### Screening crystals that contain phosphorus for a set value of Young's modulus

This search runs through 12 crystals that contain phosphorus to find a Young's modulus of 85.56 GPa, allowing 6.00 GPa. Calculations with PET-OMat-S in UPET are done for one crystal at a time. For each candidate, the volume per atom is already available from previous calculations.

| candidate | volume per atom (Å³) |
|---|---|
| RbBa2PCl2 (P-6m2) | 36.833 |
| Li2CuP (Cmcm) | 14.716 |
| Nb6P5C (P2/m) | 15.770 |
| B4AsPN2 (R3m) | 9.332 |
| NaBiP2Se6 (P2_1) | 26.917 |
| Al3In3As5P (P3m1) | 25.921 |
| Cs4PBr (R-3m) | 54.439 |
| Cu6AsPS8 (Pm) | 18.019 |
| In4SbAs2P (Pmm2) | 30.398 |
| Al5GaAs3P3 (P3m1) | 22.180 |
| Al2GaAs2P (Cm) | 22.648 |
| HfTiSbP (P6_3mc) | 19.451 |

For crystals that contain phosphorus, earlier results indicate that the Young's modulus is mostly lower where the volume per atom is larger. This serves as a guide. For the first candidate, RbBa2PCl2, the calculated Young's modulus is 25.96 GPa. This is too low, so a crystal with a smaller volume per atom is next: NaBiP2Se6, with 26.917 Å³. It gives 22.35 GPa. Contrary to the expected tendency, NaBiP2Se6 lies further from the target than before. The volume per atom alone does not decide the outcome, and the search goes on. To raise the value, a candidate with a smaller volume per atom is taken: Cu6AsPS8, at 18.019 Å³. The result is 85.93 GPa. The target was 85.56 GPa. This crystal meets it within the tolerance, so the search stops here.